## Search over biaxial strain in the (0001) plane for the minimum direct gap of K2BaMgP2O8 (P-3m1)

This search looks for the biaxial strain in the (0001) plane that gives K2BaMgP2O8 (P-3m1) a minimum direct gap of 5.63 eV, with a tolerance of 0.01 eV. All runs use PBEsol in Quantum ESPRESSO. The available settings are limited to -1.5, -1, -0.5 and 0 %.

The run at 0 % comes first and gives 5.56 eV.

Run one, at the end of the available range, fell short of the target. This left settings on a single side only. The next choice was -1 %, with a result of 5.63 eV. This lies within the tolerance of the target, so the search ends.